Which of 10 crystals that contain aluminium had a formation energy of −0.60 eV/atom, to within 0.09 eV/atom, was determined by calculating one candidate at a time with PBEsol in VASP.

The mean nearest-neighbour distance of each candidate was known from earlier calculations and is listed in the table below.

| candidate | mean nearest-neighbour distance (Å) |
|---|---|
| AlP (WC type) | 2.54 |
| Y2Sc3Al2N7 (R3m) | 2.22 |
| LiAlSn2O6 (R3) | 1.97 |
| Al2B2PN3 (P3m1) | 1.70 |
| Hf4AlN3 (P6_3/mmc) | 2.31 |
| AlSb3P4 (P-4m2) | 2.54 |
| ScAlGa2O6 (P1) | 1.86 |
| Al3GaNi4 (P4/mmm) | 2.48 |
| Y2Al3Cd3 (P-6m2) | 2.86 |
| AlNi4Si (P-6m2) | 2.32 |

For crystals that contain aluminium, earlier results showed that the formation energy was mostly higher where the mean nearest-neighbour distance was larger. The search made use of this.

Calculation began with Al2B2PN3, whose formation energy came out at −0.87 eV/atom.

A result that low called for a larger mean nearest-neighbour distance. The next candidate, ScAlGa2O6, with a mean nearest-neighbour distance of 1.86 Å, gave −2.61 eV/atom.

The result for ScAlGa2O6 moved away from the target, against the rule of thumb, so the mean nearest-neighbour distance was not all that counted. The search went on. Since the value was below the target, the search moved to a larger mean nearest-neighbour distance with AlP, at 2.54 Å, which gave −0.17 eV/atom.

A straight line through the last two results put the target at a mean nearest-neighbour distance of about 2.42 Å. Of the remaining candidates, Al3GaNi4 (2.48 Å) came nearest and gave −0.62 eV/atom.

This crystal met the tolerance, and the search stopped after four runs.